The aim is to find the biaxial strain in the (001) plane at which ScVAs3I3 (Pm) has a strain normal to the plane of -2.160 %, to within 0.200 %. The runs use PBE+D3(BJ) in VASP 6.6.1. The available settings are -2.4, -1.2, +1.2 and +2.4 %, and no others.

Run one is at +1.2 % and yields -1.065 %. We are too high at the moment. Since a crystal that is stretched in a plane usually gets thinner across it, +2.4 % is the sensible next step. It comes out at -2.239 %. Close enough to the target of -2.160 %. The search ends after two runs. For exactly -2.160 %, interpolation between the runs gives roughly +2.32 %.